**Protocol: the biaxial strain in the (100) plane needed for a target mean nearest-neighbour distance of Ba2TaAlO6 (P4/mmm)**

Using UPET with PET-OMat-S, I determine at which biaxial strain in the (100) plane the mean nearest-neighbour distance of Ba2TaAlO6 (P4/mmm) is 2.132 Å, to within 0.001 Å. My calculations are restricted to the settings -2, -1, 0, +1 and +2 %, so I cannot evaluate any value in between.

I start at 0 %. The result is 2.154 Å.

So far the value is too high. It is known that stretching a crystal usually moves its atoms apart. I therefore choose -1 % as the next setting and obtain 2.143 Å.

I estimate the target at about -2.0 % with a straight line through the previous two runs. Running at -2 %, the nearest setting, I obtain 2.132 Å.

That meets the target of 2.132 Å within the tolerance, and the search ends after three runs.